Screening crystals of space group Pm by longitudinal speed of sound

Here the search runs over 13 crystals of space group Pm. The aim is a longitudinal speed of sound of 4.20 km/s, within 0.10 km/s, and each candidate is calculated separately with PET-OMAD-S in UPET.

Previous calculations provide the volume per atom for all candidates. They are shown in the table that follows.

```
candidate       volume per atom (Å³)
Sc3Ga3In2N8                     13.4
Sn6Te2Se3S                      27.3
Zr2HfTiSi3Ge                    16.8
KLaAl2As2                       30.5
Ge6Te2Se3S                      22.9
Cd3Pt3Sn2                       19.0
Mg3Cd5Hg2Se8S2                  26.9
Ga5InAs4P2                      22.7
Ag6AsPTe8                       29.9
AlIn5Sb4AsN                     28.7
GaIn3As2P2                      25.3
LaLu4Sc3S12                     21.3
Pb6Te2Se3S                      29.6
```

In earlier results for crystals of space group Pm, the crystals whose volume per atom is larger mostly have a longitudinal speed of sound that is lower. This trend guides the choice. Starting with Pb6Te2Se3S, we find a longitudinal speed of sound of 3.06 km/s. To bring the value up, we move to a smaller volume per atom and take Ge6Te2Se3S, at 22.9 Å³. The calculation gives 3.59 km/s. By a linear estimate the target should lie at a volume per atom of about 15.2 Å³. No remaining candidate is closer than Zr2HfTiSi3Ge, at 16.8 Å³, and its result is 5.97 km/s. Joining the last two results by a straight line, we expect the target at a volume per atom of about 21.3 Å³. Among those left, LaLu4Sc3S12 (21.3 Å³) is nearest and gives 4.23 km/s. This crystal is therefore the one we were looking for.